At which share of Si replaced by Pb does SiGeSn2 (P3m1) reach a lattice parameter c of 7.397 Å, within 0.020 Å? This is answered with PBEsol calculations in SIESTA 5.4.2. Only the settings 0, 25, 50, 75 and 100 % are available for calculation.

The first run, at 100 %, gives 7.510 Å. A value that is too high at the end of the range leaves only one direction open. This was the case for the first run. The next run used 50 %. The calculation gave 7.318 Å. From a straight line through the last two results, the target lies at about 71 %. The next run is at 75 % and gives 7.408 Å. The target is met within the tolerance. The search ends with this run.